## Determination of the volume per atom that yields a target pressure in Ag (diamond)

For Ag (diamond), the volume per atom is sought that yields a pressure of 1.1 GPa, with a tolerance of 0.2 GPa. Answers are obtained from revPBE calculations carried out with VASP 6.6.1. The available runs are restricted to settings of 29.176, 30.444, 31.713, 32.981, 34.249 and 35.518 Å³.

The first run, at 31.713 Å³, gives 0.0 GPa.

The value obtained so far is too low. Since a smaller volume means a higher pressure, the next run used 30.444 Å³, which gave 1.1 GPa. The result agrees with the target of 1.1 GPa within the tolerance, which concludes the search.